The question is which of 13 crystals that contain magnesium has a minimum direct gap of 2.436 eV, within 0.100 eV. I calculated the minimum direct gap with PBE+D3(BJ) in Quantum ESPRESSO 7.5, one candidate at a time. Structural relaxation was done separately, with PBEsol, before any of these values were calculated.

Here are the candidates with their known mean atomic mass:

```
candidate,mean atomic mass (u)
MgSnO3 (R32),38.20
MgCdSeS (Pmm2),61.94
MgZnO2 (R-3m),30.42
MgZnO2 (R3m),30.42
CaMg2Sb2 (P-3m1),66.44
Mg6SbPN2 (P4/mmm),32.66
MgCdS2 (I-42d),50.21
MgF2 (rutile),20.77
MgZn7O8 (Pm),38.12
MgZn3O4 (Imm2),35.56
MgZnCd2O4 (Pm),47.31
MgSiN2 (Pna2_1),20.10
MgZn7Te8 (Pm),93.92
```

Earlier results for crystals that contain magnesium show that a higher mean atomic mass mostly goes with a smaller minimum direct gap, so that's a useful guide for picking the next candidate. The first candidate is MgZn7Te8, and its minimum direct gap comes out at 1.355 eV. Too low means going to a lower mean atomic mass. For MgCdSeS (mean atomic mass 61.94 u) the result is 1.686 eV. Since the result is below the target, I picked a crystal with a lower mean atomic mass, MgCdS2 with 50.21 u, and got 2.239 eV. A straight line through the last two results puts the target at a mean atomic mass of about 46.03 u. Of the candidates left, MgZnCd2O4 is closest (47.31 u), and it gives 0.585 eV. MgZnCd2O4 went in the opposite direction to what the mean atomic mass suggested, so the mean atomic mass is only a rough guide. Since the result is below the target, I picked a crystal with a lower mean atomic mass, MgF2 with 20.77 u, and got 7.108 eV. Going by a straight line through the last two results, the target sits at roughly 39.78 u in mean atomic mass. Next is MgSnO3 (38.20 u), the closest match left, at 2.432 eV. This crystal fits 2.436 eV, which means the search is over after six runs.